# Al4GaAs4P (R3m): solving for the biaxial strain in the (0001) plane at a wanted mean nearest-neighbour distance

Target: mean nearest-neighbour distance of Al4GaAs4P (R3m) equal to 2.4610 Å within 0.0010 Å, varying biaxial strain in the (0001) plane. Method PBE, code unnamed. The setting can only take the values -2, -1, 0, +1 and +2 %.

Starting at 0 % gives 2.4505 Å. The value so far is too low. Since stretching a crystal usually moves its atoms apart, the next setting to try is +1 %, which gives 2.4608 Å. That is close enough to 2.4610 Å to be within the tolerance, so no further runs are needed.